Adjusting share of Ti replaced by Si to reach a chosen volume per atom for TiRu (CsCl type)

This search looks for the share of Ti replaced by Si giving TiRu (CsCl type) a volume per atom of 14.096 Å³, with a tolerance of 0.090 Å³. Each run is a PBEsol calculation in Quantum ESPRESSO 7.5. We can run at 0, 25, 50, 75 and 100 % and at no other settings.

We begin at 75 %, which gives 12.624 Å³. The result falls short of the target, but one run alone says nothing about the direction, so 25 % is tried next and gives 13.566 Å³. Right direction, too short a step. Moving on to 0 % gives 14.108 Å³. Inside the tolerance, so no further runs are needed. Three runs in all. Exactly 14.096 Å³ would fall at about 0.6 %, interpolating between the runs.